## Pt3Sn (Cu3Au type): finding the pressure that gives the wanted mean nearest-neighbour distance

Here we look for a pressure that brings the mean nearest-neighbour distance of Pt3Sn (Cu3Au type) to 2.810 Å. The tolerance is 0.002 Å. The runs use LDA in GPAW 26.7.0. Pick from 0, 3, 6, 9 and 12 GPa. Those are the only settings we can run.

At 9 GPa, the first run gives 2.779 Å. With the value too low, we look to what we know: pressure usually brings the atoms closer together. This points to 3 GPa, which gives 2.800 Å.

A straight line through the last two points meets the target at roughly 0.1 GPa. So we try 0 GPa next. The result is 2.811 Å. The search ends here, after three runs, since this result meets the target within the tolerance.